### A search of crystals of space group Pm-3m for a chosen density of states near the Fermi level

The aim is to identify, among 13 crystals of space group Pm-3m, a crystal with a density of states near the Fermi level of 0.43 states/eV per atom within 0.03 states/eV per atom, calculating the density of states near the Fermi level of one candidate after another with LAK in VASP. For each candidate the volume per atom is already known from earlier calculations, and these values are collected in the following table.

```
candidate  volume per atom (Å³)
TcN                        11.2
Ca3InO                     23.7
As                         20.5
Sr3InO                     29.2
Mg3SnO4                    11.9
Sc3InO                     18.3
Hf4CN3                     12.0
Ba3InO                     35.0
Mg3CuO4                     9.4
Yb3SnO                     21.5
Sc3ZrN4                    11.8
Lu3MgO                     21.1
Y3MgO                      23.4
```

Among crystals of space group Pm-3m, a larger volume per atom has generally gone together with a higher density of states near the Fermi level in earlier results, which helps to decide which candidate to try.

The crystal Ba3InO comes first, and its density of states near the Fermi level turns out to be 0.98 states/eV per atom. To bring the result down, a crystal with a smaller volume per atom is needed, and As, with a volume per atom of 20.5 Å³, gives 0.39 states/eV per atom. The last two results, taken on a straight line, point to a volume per atom of about 21.5 Å³, so Yb3SnO is chosen, whose volume per atom of 21.5 Å³ is closest among those left. It gives 0.04 states/eV per atom. For Yb3SnO the result departed from the target against expectation, showing that the volume per atom is only part of the picture. The search carries on from here. As the result is too low, the search moves to a larger volume per atom and takes Sr3InO (29.2 Å³), which comes out at 0.78 states/eV per atom. Following a straight line through the last two results, the target should lie at a volume per atom of about 25.6 Å³. The nearest candidate still available is Ca3InO, with 23.7 Å³, and it gives 0.58 states/eV per atom. That is too high, so a crystal with a smaller volume per atom is chosen next: Y3MgO, whose volume per atom is 23.4 Å³. It gives 0.45 states/eV per atom. The value is close enough to the target of 0.43 states/eV per atom, so the search ends with this crystal.